Which strain along [0001] under uniaxial stress gives CrSi2 (P6_222) the wanted volume per atom

To find the strain along [0001] under uniaxial stress that gives CrSi2 (P6_222) a volume per atom of 11.526 Å³ within 0.007 Å³, I ran PBEsol calculations in VASP 6.6.1. Settings other than -1, -0.5, 0, +0.5 and +1 % cannot be run.

I started at 0 %, which gives 11.588 Å³. The value so far is too high. Since stretching a crystal usually gives it more volume, the next run was -1 %, which gave 11.524 Å³. That is close enough to 11.526 Å³, so no further runs are needed. Between the runs, interpolation gives 11.526 Å³ at about -0.969 %.